## Finding the pressure at which TaS2 (CdI2 type) reaches a target minimum optical phonon frequency

The question addressed here is which pressure brings the minimum optical phonon frequency of TaS2 (CdI2 type) to 250.4 cm⁻¹, to within 2.0 cm⁻¹, and it is answered by a series of LDA calculations with SIESTA. Only the settings 0, 2, 4 and 8 GPa are admissible in the runs, which means that the search proceeds over these values alone.

We begin at 0 GPa, where the calculation yields 232.2 cm⁻¹.

The extreme setting used in the first run produced a value that was too low, which leaves only one side of the range open. The run with 2 GPa follows and gives 239.2 cm⁻¹.

From a straight line through the last two points, the target should lie at about 5.2 GPa. The closest setting that can be used is 4 GPa, which yields 244.8 cm⁻¹.

Moving on in the same direction, as the last step did not go far enough, we calculate at 8 GPa and obtain 256.1 cm⁻¹.

No available setting meets the tolerance. The target of 250.4 cm⁻¹ lies between the results for the neighbouring settings 4 GPa and 8 GPa, but neither comes close enough. The closer of the two is 4 GPa, with 244.8 cm⁻¹, and a straight line between the two results reaches the target at about 6.0 GPa.